Using UPET 0.3.1 with PET-OMat-S, runs for Ni4Si3Ge (R3) at different values of biaxial strain in the (10-10) plane are made until the volume per atom comes within 0.01 Å³ of 11.75 Å³. We can run at -2.25, -1.5, -0.75 and 0 %, with nothing in between.

The search starts at −0.75 %, which gives 11.81 Å³. With the value too high and the fact that stretching a crystal usually gives it more volume, −1.5 % is the next setting to run. It yields 11.75 Å³. This meets the tolerance. Search finished.